**Matching a target density of states near the Fermi level across crystals that contain ruthenium**

Among 9 crystals that contain ruthenium, we look for one with a density of states near the Fermi level of 0.9 states/eV per atom within 0.1 states/eV per atom. optB88-vdW calculations in SIESTA 5.4.2 handle one candidate after the other. The crystal structures come from an earlier relaxation with PBEsol.

The table below lists the mean atomic mass of each candidate, which is already known.

```
candidate  structure  mean atomic mass (u)
Ti4NiRu5      P4/mmm                 75.55
AlRuBi2O6     P4/mmm                 64.20
Co2RuSi6       P-3m1                 43.05
CoRu5          P-6m2                 94.05
VRuBi2O6      P4/mmm                 66.60
VRuO4           Cmmm                 36.00
CoRuSi2       P4/mmm                 54.04
MgZrInRu        P4mm                 82.85
CoRu2       fluorite                 87.02
```

Earlier results for crystals that contain ruthenium show that those with a higher mean atomic mass mostly have a higher density of states near the Fermi level. This guides the choice among the candidates.

1. VRuO4 comes first and gives a density of states near the Fermi level of 0.6 states/eV per atom.
2. The result falls short of the target. We pick CoRuSi2, with a higher mean atomic mass of 54.04 u, and obtain 0.4 states/eV per atom.
3. The result for CoRuSi2 moves away from the target, against the rule of thumb, so the mean atomic mass is not all that counts. Since the value is too low, we move to a higher mean atomic mass and calculate MgZrInRu (82.85 u), which yields 0.5 states/eV per atom.
4. To raise the value, the next candidate is CoRu5, with a higher mean atomic mass of 94.05 u. It gives 0.9 states/eV per atom.

This meets the target: CoRu5 gives 0.9 states/eV per atom.